Calculations with SevenNet-0 in SevenNet determine the transverse speed of sound of 12 crystals that contain selenium, one at a time, until one comes to 1.56 km/s, within 0.02 km/s. The mean atomic mass is already known for each candidate:

\begin{tabular}{lr}
\hline
candidate & mean atomic mass (u) \\
\hline
Li8SeS3O16 (P1) & 17.38 \\
CdSn2Te2Se (P3m1) & 114.00 \\
SnSe (rock salt) & 98.84 \\
Ge3Se5O (P1) & 69.86 \\
ZnGaAgSe3 (Cm) & 79.98 \\
ZrHf3Se8 (Amm2) & 104.87 \\
AlGa2Ag3Se6 (C2) & 80.32 \\
In2CuPSe2 (I-4m2) & 80.35 \\
Sn4TeSeS2 (P2/m) & 93.19 \\
Zn4Te2SeS (C2/m) & 78.47 \\
Cd3TeSeS (P3m1) & 95.98 \\
LaNbSe4 (C2/c) & 91.28 \\
\hline
\end{tabular}

Earlier data on crystals that contain selenium show that the transverse speed of sound is mostly lower where the mean atomic mass is higher. This holds for crystals that contain selenium and directs the search.

1. The search starts with ZnGaAgSe3, which gives 1.65 km/s.
2. The result exceeds the target. LaNbSe4, whose mean atomic mass is higher at 91.28 u, follows and gives 1.55 km/s.

This crystal satisfies the target, and no further candidates are needed.